Calculations with PBEsol in VASP 6.6.1 are used to find out at which share of In replaced by Al the density of In4Sb2AsP (Pm) equals 4.498 g/cm³, within 0.090 g/cm³. Only the following settings are available for runs: 0, 37.5, 62.5, 87.5 and 100 %.

The first run, at 0 %, gives 5.502 g/cm³.

The result at the extreme setting exceeds the target, which leaves settings on a single side. Of these, 62.5 % is the next to run, and it returns 4.529 g/cm³.

That is within the tolerance, and the search is complete.